Goal: an effective electron mass of 1.1 mₑ, with a tolerance of 0.1 mₑ. Candidates: 8 crystals of space group Imm2. Method: AM05 in SIESTA, one crystal per run. Before these calculations, all structures had been relaxed with PBEsol.

Known from earlier calculations, the band gap values of the candidates are as follows.

```
candidate  band gap (eV)
ZnCdHgS3           0.885
HfSi2GeO8          2.512
CaHfAl2O6          4.118
BaHfAl2O6          3.796
SrHfAl2O6          4.007
ZnCdHgTe3          0.454
Si2GeSnO8          2.340
ScAlInN3           1.818
```

The choice rests on earlier results for crystals of space group Imm2. There, the effective electron mass is mostly larger where the band gap is larger.

Starting with HfSi2GeO8 gives 0.4 mₑ. To bring the value up, the next candidate has a larger band gap: CaHfAl2O6 (4.118 eV). It returns 1.1 mₑ. The search ends here, after two runs. This crystal is the one sought.